At which biaxial strain in the (001) plane does the density of WMoO6 (Fm-3m) reach 5.44 g/cm³? A deviation of 0.01 g/cm³ is allowed. The runs use PW91 in SIESTA. The settings at which a calculation may be performed are restricted to 0, +1, +2 and +3 %.

At 0 %, the first run yields 5.55 g/cm³.

So far the result was too high. It is known that stretching a crystal usually lowers its density. That pointed to +1 % as the next setting. The run gave 5.44 g/cm³.

This is within the tolerance. The search ends here.